The task is to find the pressure at which the lattice parameter a of Co2Cu (I4/mcm) reaches 5.47 Å, within 0.01 Å. We answer it with PET-OMat-S calculations in UPET 0.3.1. Here the available settings are 0, 3, 6, 9 and 12 GPa, and results exist for no others.

The search opens with a run at 0 GPa, which gives 5.60 Å.

As the value we have is too high, we use the fact that pressure usually shortens the lattice parameters to decide where to go next. This points to 6 GPa, for which the calculation gives 5.54 Å.

The linear estimate from the last two runs is about 13.0 GPa, so the next run is at the nearest available setting, 12 GPa. It gives 5.48 Å.

The result agrees with 5.47 Å to within the tolerance, and no further runs are needed.